The task: find, among 9 films that contain palladium, a crystal whose density of states near the Fermi level comes within 0.03 states/eV per atom of 1.12 states/eV per atom. The unnamed code computes one candidate after the other with r2SCAN. Each candidate's mean nearest-neighbour distance comes from earlier calculations and appears in the table below.

| candidate | crystal structure | film | mean nearest-neighbour distance (Å) |
|---|---|---|---|
| PdSe2(001) | Pa-3 | 12.7 Å | 2.4510 |
| PdSi(100) | Pnma | 11.1 Å | 2.4115 |
| Pd5PtSi3(010) | Amm2 | 22.2 Å | 2.4269 |
| AlPd8(001) | I4/mmm | 7.7 Å | 2.6317 |
| Ni4PdPt2(11-20) | R3m | 4.0 Å | 2.4499 |
| CoPdO2(10-10) | R-3m | 4.1 Å | 1.8479 |
| PdPtGe2(010) | – | 7 Å, Pd at the surface | 2.4701 |
| SrPdP(11-20) | P6_3/mmc | 10.2 Å | 2.6066 |
| TaPd8(100) | I4/mmm | 4.1 Å | 2.6526 |

For films that contain palladium, earlier results link the two properties: where the mean nearest-neighbour distance is larger, the density of states near the Fermi level is mostly higher too. That pattern steers the search.

For TaPd8(100), the first candidate, the calculation returns 1.16 states/eV per atom. Too high. We turn to AlPd8(001), whose mean nearest-neighbour distance is smaller at 2.6317 Å, and obtain 1.12 states/eV per atom. With that, the search finds its crystal and ends.